**Choice of a crystal among crystals of space group I-4m2 by band gap**

Among 8 crystals of space group I-4m2, which one reaches a band gap of 0.49 eV within 0.04 eV? PBE+D3(BJ) calculations in VASP test one candidate at a time. Before these calculations, the structures had been relaxed with PBE.

The table lists the known mean atomic mass of every candidate.

```
candidate   mean atomic mass (u)
SiGe3Pb4C8                  73.2
Al2BAs2P                    40.9
Cd5Te2SeS2                  96.0
Zn5Se3S2                    62.8
Si3GePb4C8                  67.6
Si4SnC5                     29.1
Al2Ga3N5                    33.3
In2BAs2P                    70.2
```

For crystals of space group I-4m2, earlier results link a higher mean atomic mass to a smaller band gap in most cases. The choice of the next candidate follows this trend.

1. First comes Zn5Se3S2. Its band gap is 1.41 eV.
2. To lower the result, a crystal with a higher mean atomic mass is taken: Cd5Te2SeS2 (96.0 u). Its result is 0.39 eV.
3. The result is too low. A crystal with a lower mean atomic mass follows, SiGe3Pb4C8 at 73.2 u, and gives 0.48 eV.

Its result meets the target of 0.49 eV within the tolerance, and the search among the crystals ends.